At which strain along [111] under uniaxial stress does the transverse strain of CaSn3 (Cu3Au type) reach 0.480 %, within 0.070 %? This is answered with r2SCAN calculations in VASP 6.6.1. Possible runs are restricted to the settings -2.4, -1.2, +1.2 and +2.4 %.

The first run, at +2.4 %, gives -0.503 %. So far the result is too low. From physics we know that a crystal that is stretched in one direction usually shrinks across it. Following that, the next run is at +1.2 %, which gives -0.264 %.

The linear estimate from the last two runs is about -2.5 %. The nearest setting that can be used is -2.4 %. It gives 0.639 %. The target lies between the results at -2.4 % and +1.2 %, so the next run is at -1.2 %, between them. It gives 0.295 %. The search ends without a match. The target 0.480 % lies between the results for -2.4 % and -1.2 %, which are neighbouring settings, but neither result is within the tolerance. The closer one is -2.4 %, with 0.639 %. A straight line between the two results reaches the target at about -1.8 %.